Pressure as a means of setting the change in volume per atom of NaBiO3 (R-3)

For NaBiO3 (R-3), we seek the pressure that brings the change in volume per atom to -4.772 %, allowing a deviation of 0.300 %. The values come from SIESTA calculations with PBEsol. Calculations are available at 1.5, 3, 4.5 and 6 GPa and at no other settings.

The first run, at 1.5 GPa, gives -2.642 %. Too high a value from the first run, made at the end of the available range, leaves only one direction open. The next run therefore uses 3 GPa and gives -4.957 %. Here the result agrees with the target of -4.772 % to within the tolerance, and the search closes after two runs.